## Searching crystals that contain molybdenum for a target minimum direct gap

The aim here is to find, among 13 crystals that contain molybdenum, one with a minimum direct gap of 0.5 eV to within 0.1 eV. Each candidate gets its own LDA calculation in Quantum ESPRESSO, one after the other. For the geometry, we relied on structures relaxed earlier with PBEsol. Each candidate's mean atomic mass is known in advance, and the list is below.

```
candidate   structure  mean atomic mass (u)
Li12WMoN8       P-4m2                    22
W3MoO12        P4/mmm                    52
MoTe2O9          Cmmm                    41
WMoO6            Amm2                    47
TiMoN2O2         C2/m                    34
W2MoO9          P-3m1                    51
Sr2MgMoO6        I4/m                    39
NaLiTiMoO6         R3                    27
Li12MoTeN8      P-4m2                    19
CsLiMoO4           Cm                    43
Mg2CrMoO8        Amm2                    27
LiInMoO4           Cm                    40
NaLiHfMoO6         R3                    40
```

Among crystals that contain molybdenum, a higher mean atomic mass has mostly gone with a smaller minimum direct gap in earlier results, so that is our guide here.

1. The first candidate is W3MoO12, and it gives 0.3 eV.
2. The value is too low, so we went for W2MoO9, which has a lower mean atomic mass of 51 u. It gives 0.5 eV.

With that, we have found the crystal we wanted, and no further candidates need checking.